For W3Mo2 (Fmmm), the biaxial strain in the (001) plane giving a density of 15.83 g/cm³, to within 0.03 g/cm³, was sought through a series of calculations with EAM in LAMMPS. At no setting other than -3, -2, -1 and 0 % was a run possible.

A first calculation at −3 % yielded 16.21 g/cm³.

−2 % was tried next and gave 16.01 g/cm³. It had been chosen because the value was too high and because stretching a crystal usually lowers its density.

The straight line through the two most recent results crossed the target near −1.1 %. At −1 %, the nearest available setting, the result was 15.82 g/cm³.

This was within the tolerance, and the search ended.

The table below gives every run described above, in the order of execution.

```
strain (%)  density (g/cm³)
−3                    16.21
−2                    16.01
−1                    15.82
```